A target substitution energy among germanium-doped crystals

The task is to find, among 12 germanium-doped crystals, a crystal with a substitution energy of 1.8 eV, to within 0.1 eV. Each candidate is calculated separately with r2SCAN in VASP. Earlier calculations provide a useful starting point. The table lists the distance to the site's neighbours of every candidate.

```
candidate   crystal structure                      defect  mean distance to neighbours (Å)
CaAl2             cubic Laves  Ge-doped, cell of 24 atoms                           2.8566
HfSi2                    Cmcm  Ge-doped, cell of 30 atoms                           2.7116
In2O3                    R-3c  Ge-doped, cell of 30 atoms                           1.9745
Hf2GaSb3                P-4m2  Ge-doped, cell of 24 atoms                           2.8741
AlBSb2                    R3m  Ge-doped, cell of 28 atoms                           2.7539
B3AsP2                   Pmm2  Ge-doped, cell of 24 atoms                           2.2678
TaSi2                  P6_222  Ge-doped, cell of 27 atoms                           2.8658
Mo3Si                   Pm-3n  Ge-doped, cell of 32 atoms                           2.7554
AlB2                   P6/mmm  Ge-doped, cell of 24 atoms                           2.4551
AlN                  wurtzite  Ge-doped, cell of 36 atoms                           2.0367
AlGa5As4P2               Pmm2  Ge-doped, cell of 24 atoms                           2.4575
NiSi                     Pmmn  Ge-doped, cell of 32 atoms                           2.4073
```

For germanium-doped crystals, earlier results suggest a pattern. Where the distance to the site's neighbours is larger, the substitution energy is mostly lower. We let this guide the search.

First in line is Ge-doped Mo3Si. The calculated substitution energy is 0.7 eV.

Too low. To bring the value up, we move to a smaller distance to the site's neighbours. The next candidate is Ge-doped AlGa5As4P2 with 2.4575 Å, and it gives 1.8 eV.

That value is near enough to the target, and we stop here with this crystal.